The question is at what number of layers the work function of NbSe2 (P6_3/mmc) equals 5.858 eV, give or take 0.005 eV. Each run is an LDA calculation in Quantum ESPRESSO. Keep in mind that runs are restricted to 1, 2, 3 and 4 layers.

A first run at 2 layers comes out at 5.834 eV. That falls short of the target. A second run at 4 layers should show the direction, and it gives 5.872 eV. The target lies between the results at 2 layers and 4 layers, so the next run is at 3 layers. It gives 5.860 eV. Good enough. The search is finished.

Every calculation mentioned above appears below, in running order.

| layers | work function (eV) |
|---|---|
| 2 | 5.834 |
| 4 | 5.872 |
| 3 | 5.860 |